Using TASK in GPAW, we calculate the effective electron mass of 11 crystals that contain sulfur one by one until one reaches 0.276 mₑ within 0.010 mₑ. All calculations use structures relaxed with PBEsol. The table lists the minimum direct gap of each candidate as obtained in earlier calculations.

```
candidate     structure  minimum direct gap (eV)
ZnS         zinc blende                     3.89
Cd6TeSe3S2         P31m                     2.26
Zn2Cd2SeS3         P3m1                     2.73
Cd2HgSeS2          Imm2                     1.53
Pb2SeS             P3m1                     2.18
Cd6SeS5            P3m1                     2.23
MgCdSeS            P3m1                     3.35
SrS           rock salt                     4.41
Al2AgAuS4        P222_1                     2.58
Zn4TeS3              Cm                     2.34
LiHS             Pmc2_1                     4.95
```

In earlier results for crystals that contain sulfur, the effective electron mass is mostly larger where the minimum direct gap is larger. This is used to pick candidates.

Starting with LiHS, we obtain an effective electron mass of 0.569 mₑ. Too high. We move to a smaller minimum direct gap and take Zn4TeS3 (2.34 eV), which gives 0.247 mₑ. A straight line through the last two results meets the target at a minimum direct gap of about 2.58 eV, so we calculate Al2AgAuS4, the nearest remaining at 2.58 eV, and get 0.270 mₑ. This is the crystal that was looked for, and the search ends.